At which strain along [0001] under uniaxial stress does the uniaxial stress of MgZn3O4 (P3m1) come to -2.373 GPa, within 0.300 GPa? The following runs with PBEsol in VASP 6.6.1 settle this. Runs are limited to -2, -1, +1 and +2 %, and no other setting can be chosen.

At -1 %, the first calculation gives -1.272 GPa.

So far the result is too high, and more stretching needs more tensile stress. The search therefore moves to -2 %, on the side that corrects this, and obtains -2.366 GPa.

That is close enough to -2.373 GPa to fall within the tolerance, and the search stops after two runs.